Which of 9 films with (110) faces has an ionisation energy of 4.6 eV, within 0.1 eV, was determined by calculating the ionisation energy of the candidates one by one with LDA in CP2K 2026.2.

The following table lists the candidates together with their mean nearest-neighbour distance, taken from earlier calculations.

| candidate | crystal structure | film | mean nearest-neighbour distance (Å) |
|---|---|---|---|
| YPO4(110) | I4_1/amd | 9.7 Å | 1.6581 |
| GaN(110) | zinc blende | 8.0 Å | 1.8929 |
| Na2Se(110) | antifluorite | 4.8 Å | 2.7876 |
| Mg2ZnSnO4(110) | – | 8 Å, Sn at the surface | 2.0941 |
| Ti3Sn3Te2S10(110) | – | 8 Å, Te at the surface | 2.3989 |
| In2SbAs(110) | I-42d | 13.4 Å | 2.6570 |
| GaSb(110) | zinc blende | 17.3 Å | 2.6144 |
| ZrO2(110) | I4_1/amd | 4.2 Å | 1.9566 |
| PbSnS2(110) | P4/mmm | 8.8 Å | 2.7686 |

Earlier results for films with (110) faces show that those with a larger mean nearest-neighbour distance mostly have a lower ionisation energy. This trend was used to guide the choice of candidates.

The first candidate was ZrO2(110), for which an ionisation energy of 5.6 eV was obtained.

A crystal with a larger mean nearest-neighbour distance was required, since the result was too high. For Ti3Sn3Te2S10(110), with 2.3989 Å, the calculation yielded 5.7 eV.

The value for Ti3Sn3Te2S10(110) runs against the assumed trend and lies further from the target, which shows that more than the mean nearest-neighbour distance is involved. Further candidates were considered. A crystal with a larger mean nearest-neighbour distance was required, since the result was too high. For Na2Se(110), with 2.7876 Å, the calculation yielded 4.6 eV.

With 4.6 eV, Na2Se(110) satisfies the target of 4.6 eV, and the search was concluded after three runs.